LaZn (CsCl type), lattice parameter a. Want 5.30 Å, within 0.01 Å. Will scan share of Zn replaced by Ag. r2SCAN calculations in VASP. The available settings are 0, 33.3, 66.7 and 100 %. Nothing in between can be run.

Started at 100 %. Result: 5.40 Å. Too high at the first run, which sat at the edge of the settings. So we can only go one way. The next run uses 33.3 %. Result: 5.34 Å. Good direction. Not enough. Tried 0 %: 5.31 Å. Close enough to 5.30 Å. Search done after three runs.

Run list, oldest first:

| share replaced (%) | a (Å) |
|---|---|
| 100 | 5.40 |
| 33.3 | 5.34 |
| 0 | 5.31 |